Selecting from crystals that contain tin by minimum direct gap

We search 12 crystals that contain tin for a minimum direct gap of 0.7 eV, within 0.1 eV, calculating one candidate at a time with LDA (VWN) in FLEUR. The calculations use crystal structures that had already been relaxed with another method, PBE+D3(BJ). Each candidate's mean atomic mass is known already. These values are listed below.

| candidate | mean atomic mass (u) |
|---|---|
| MgSnS2 (I4mm) | 51.78 |
| SnS2 (P4_2/nmc) | 60.94 |
| ZnSnO2 (I4mm) | 54.02 |
| ZrSnS4 (P-3m1) | 56.36 |
| PtSnSe2S2 (Pm) | 89.31 |
| HgSnS3 (R-3) | 83.10 |
| HfSnS4 (P-3m1) | 70.91 |
| MgSnO2 (P4/nmm) | 43.75 |
| BeSnS2 (Cm) | 47.96 |
| PtSn2S6 (P-3m1) | 69.43 |
| Sn3Se4S2 (R3) | 81.79 |
| SnS2 (Fd-3m) | 60.94 |

Earlier results for crystals that contain tin show that those with a higher mean atomic mass mostly have a smaller minimum direct gap, and we use this to guide the choice of the next candidate.

PtSn2S6 is calculated first, and its minimum direct gap is 1.4 eV.

Since the result is above the target, we turn to a crystal with a higher mean atomic mass, namely PtSnSe2S2 (89.31 u). It gives 0.5 eV.

On a straight line through the last two points, the target corresponds to a mean atomic mass of about 84.89 u. We therefore take HgSnS3, whose mean atomic mass of 83.10 u is the closest left, and obtain 0.4 eV.

With HgSnS3, the value moved away from the target instead of towards it, which shows that the mean atomic mass is not the only factor. We continue the search. Since the result is below the target, we turn to a crystal with a lower mean atomic mass, namely HfSnS4 (70.91 u). It gives 1.4 eV.

Taking the last two results as points on a straight line places the target at a mean atomic mass near 79.44 u. With 81.79 u, Sn3Se4S2 is the nearest remaining candidate. It gives 0.7 eV.

We have therefore found the crystal in question and can stop here.